Finding the pressure that gives Ta (bcc) a chosen volume per atom

At which pressure does the volume per atom of Ta (bcc) reach 17.507 Å³, within 0.030 Å³? Calculations with EAM in LAMMPS answer this. Calculations are available only at 0, 1.5, 3 and 4.5 GPa.

The search starts at 3 GPa, which gives 17.675 Å³. So far the result is too high, and pressure lowers the volume per atom. The search therefore continues with 4.5 GPa, giving 17.505 Å³. That is close enough to 17.507 Å³. The search needed two runs in all. Interpolating between the runs gives about 4.48 GPa for exactly 17.507 Å³.